Using PBE+D3 in CP2K, I vary the biaxial strain in the (001) plane until the minimum direct gap of Cd6Te3SeS2 (Cm) is 0.554 eV to within 0.004 eV. I used structures relaxed beforehand with LDA. I can only run the calculations at -2, -1, 0, +1 and +2 %.

First setting tried: 0 %. Result: 0.611 eV. Above target. One run is not enough to choose a direction, so next is -2 %, giving 0.555 eV. Good enough: the result is within tolerance, and I made two runs in total.